# Biaxial strain in the (0001) plane as a control on the Fermi velocity of ZnCoAsBr (R3m)

The target is a Fermi velocity of 3.879 ×10⁵ m/s for ZnCoAsBr (R3m), within 0.020 ×10⁵ m/s. We calculate with PBEsol in GPAW to locate the biaxial strain in the (0001) plane that gives it. Runs are available at -2.4, -1.2, 0, +1.2 and +2.4 % and at no other setting.

At 0 %, the first calculation yields 3.595 ×10⁵ m/s. The value lies below the target. With only one run, the direction is unclear, so a second run at -2.4 % follows and gives 3.436 ×10⁵ m/s. The last change takes the value away from the target, so we calculate at +2.4 %, on the other side, and get 3.875 ×10⁵ m/s. That meets the target of 3.879 ×10⁵ m/s within the tolerance, and the search stops after three runs.